Which of the crystals that contain zinc has the wanted band gap

The task is to find which of 10 crystals that contain zinc has a band gap of 3.1 eV, give or take 0.1 eV. Each candidate is calculated in turn with vdW-DF-C09, using SIESTA. Before these calculations, each structure was relaxed with another method, r2SCAN.

We already know the mean atomic mass of all candidates. The table lists it.

| candidate | structure | mean atomic mass (u) |
|---|---|---|
| MgZnCdO3 | Cmc2_1 | 41.68 |
| MgZn7O8 | Cm | 38.12 |
| MgZnSe2 | P3m1 | 61.91 |
| Zn4Si3GeN8 | P-4 | 33.15 |
| Mg3ZnSi2Ge2O12 | P1 | 26.59 |
| MgZnO2 | Pmmn | 30.42 |
| MgZnSiGeO6 | Cc | 28.64 |
| Zn5Au | P-62m | 87.31 |
| ZnGaCuIr | I-4m2 | 97.72 |
| MgZn3S4 | Pm | 43.59 |

For crystals that contain zinc, earlier results suggest a useful rule: where the mean atomic mass is higher, the band gap is mostly smaller. This helps decide which candidate to try.

The first candidate is MgZnSiGeO6, whose band gap comes out at 3.3 eV.

To bring the value down toward the target, we take Zn4Si3GeN8, with a higher mean atomic mass of 33.15 u. Its result is 3.1 eV.

The target of 3.1 eV has now been reached closely enough, and this crystal ends the search after two runs.